Which of 13 crystals that contain oxygen has an isotopically pure lattice thermal conductivity at 300 K of 17 W/(m K), within 1 W/(m K)? The candidates are calculated one by one with PET-OMAD-S in UPET 0.3.1.

The following table lists the transverse speed of sound of the candidates, taken from earlier calculations.

```
candidate            transverse speed of sound (km/s)
Mg3ZnSi2O8 (R-3m)                                4.88
LaScO3 (P-6m2)                                   3.01
HfO2 (P2_1/c)                                    3.10
Na2O (antifluorite)                              3.51
Na2HgO2 (I4/mmm)                                 2.16
CaCdC2O6 (R-3)                                   2.92
ZnCdO2 (P3m1)                                    2.05
Zn4Se3O (P-43m)                                  2.37
GaCuO2 (R-3m)                                    2.97
ScTaO4 (C2/c)                                    2.96
Sr6TiO8 (Fm-3m)                                  3.70
MgCO3 (R-3c)                                     4.91
ZrO2 (P2_1/c)                                    3.76
```

The choice is guided by earlier results for crystals that contain oxygen, in which those with a higher transverse speed of sound mostly also have a higher isotopically pure lattice thermal conductivity at 300 K.

A first calculation for Mg3ZnSi2O8 yields 13 W/(m K). As the value falls short of the target, the next candidate is chosen with a higher transverse speed of sound. This is MgCO3 (4.91 km/s), which yields 17 W/(m K). Having reached the target after two runs, the search ends with this crystal.